## Search over pressure for a chosen minimum optical phonon frequency of Re (hcp)

At what pressure does the minimum optical phonon frequency of Re (hcp) come to 105.80 cm⁻¹ within 0.50 cm⁻¹? I determined this with PBEsol calculations in SIESTA. The available runs cover 0, 2, 4, 6 and 8 GPa and nothing in between.

My first calculation is at 0 GPa. It gives 98.37 cm⁻¹. My first run used a setting at one end of the available range, and the value came out too low. That left only the settings on one side. I ran 4 GPa next, and it gave 104.10 cm⁻¹. Drawing a straight line through the last two results puts the target at about 5.2 GPa. At 6 GPa, the nearest setting I can use, the result is 105.84 cm⁻¹. That is close enough, so no further runs were needed.